Which biaxial strain in the (001) plane gives BN (zinc blende) a volume per atom of 5.841 Å³, to within 0.020 Å³? PBE runs in VASP 6.6.1 settle this. Only the settings -2.4, -1.6, -0.8 and 0 % are available for runs.

At 0 % the first run gives 5.957 Å³. The result so far is too high. As stretching a crystal usually gives it more volume, the search moves to -1.6 %, which yields 5.808 Å³. The target lies between the results at -1.6 % and 0 %, so the next run is at -0.8 %. It gives 5.883 Å³. No setting meets the target. -1.6 % and -0.8 % are neighbours whose results bracket 5.841 Å³, but neither lies within the tolerance. The closer is -1.6 %, with 5.808 Å³. A straight line between the two reaches 5.841 Å³ at about -1.25 %.